**Finding the shear strain between [001] and [110] at which SnS2 (Fd-3m) reaches a target band gap**

We seek the shear strain between [001] and [110] at which the band gap of SnS2 (Fd-3m) reaches 1.907 eV within 0.007 eV, using calculations with HLE16 in VASP. All crystal structures were relaxed beforehand with HSE06. Runs exist for 0, +1.2, +2.4 and +3.6 % and for no other setting.

The calculation at +2.4 % comes first and gives 1.822 eV. The result is below the target. To find the direction, a second run is made at +1.2 %, which gives 1.870 eV. From a straight line through the last two results, the target lies at about +0.3 %. We run at 0 %, the nearest setting available, and obtain 1.904 eV. This is within tolerance of the target, and the search ends.

Below, each run is listed in the order in which it was carried out.

| strain (%) | band gap (eV) |
|---|---|
| 2.4 | 1.822 |
| 1.2 | 1.870 |
| 0 | 1.904 |